I looked for a crystal among 9 crystals that contain scandium whose effective electron mass is 0.862 mₑ, allowing 0.009 mₑ either way, using LDA in FLEUR on one candidate at a time. The crystal structures were relaxed beforehand with PBEsol, not with the method used here.

Earlier calculations give the following band gap for the candidates:

```
candidate           band gap (eV)
YScAlGaN4 (Cm)                1.2
YSc2Ga2N5 (R3m)               0.7
Sc2AlInN4 (Cm)                1.2
ScGaN2 (R-3m)                 1.3
ScAlN2 (P4/mmm)               0.6
ScAlGaN3 (P3m1)               1.2
Y2ScGaN4 (R-3m)               0.5
La2ScInO6 (P2_1/c)            4.1
ScInN2 (I-42d)                1.9
```

In earlier results for crystals that contain scandium, the band gap and the effective electron mass mostly rise together, with a larger band gap usually meaning a larger effective electron mass. This guides my choice.

I start with ScGaN2, which gives 0.493 mₑ. Too low, so I move to a larger band gap and pick La2ScInO6 (4.1 eV). The result is 0.863 mₑ. This crystal meets the target within the tolerance, and I stopped after two runs.